Exercise: search 12 crystals that contain selenium for an effective hole mass of 0.25 mₑ. The tolerance is 0.03 mₑ. We calculate one candidate at a time with PBE+rVV10L in VASP. The crystal structures were relaxed beforehand with PBE+D3(BJ). Before starting, we collect the band gap of each candidate. These results come from earlier calculations and appear in the table below.

| candidate | structure | band gap (eV) |
|---|---|---|
| TeSe5 | C2 | 0.3 |
| AlPSe2S2 | P-4 | 1.6 |
| Al3GaIn4Se4S4 | Pm | 1.0 |
| As2Se3 | C2/m | 0.5 |
| Sc3SbTe3Se3 | Pm | 0.7 |
| Mo4Te2Se5S | Pm | 0.5 |
| MoSe2 | P6_3/mmc | 0.7 |
| Hf2Se3S | Cm | 0.4 |
| Al2AsPSe4S4 | P-4 | 1.3 |
| Al4Se3S | P3m1 | 1.1 |
| Ga4TeSe3 | P3m1 | 0.4 |
| Bi3SbTe3Se3 | Pm | 0.3 |

Among crystals that contain selenium, a larger band gap mostly goes with a larger effective hole mass. This is known from earlier results. It helps us choose the next candidate. The first candidate is Bi3SbTe3Se3. Its effective hole mass comes out as 0.10 mₑ. Too low. Next comes As2Se3, with a larger band gap of 0.5 eV. It yields 0.27 mₑ. The tolerance is met. We have found the crystal after two runs.